Na2CaIN (P4/mmm): finding the strain along [100] under uniaxial stress that gives a chosen density

Which strain along [100] under uniaxial stress gives Na2CaIN (P4/mmm) a density of 3.29 g/cm³, within 0.01 g/cm³? To find out, we ran PBE calculations in VASP at several settings. The available settings for this search are -3, -1.5, 0, +1.5 and +3 %, so the answer has to be taken from these alone.

The initial setting is 0 %, and it gives 3.22 g/cm³.

With the value too low, the choice of the next setting follows from the fact that stretching a crystal usually lowers its density. Accordingly, -3 % is tried next, and it yields 3.28 g/cm³. The search is therefore complete after two runs.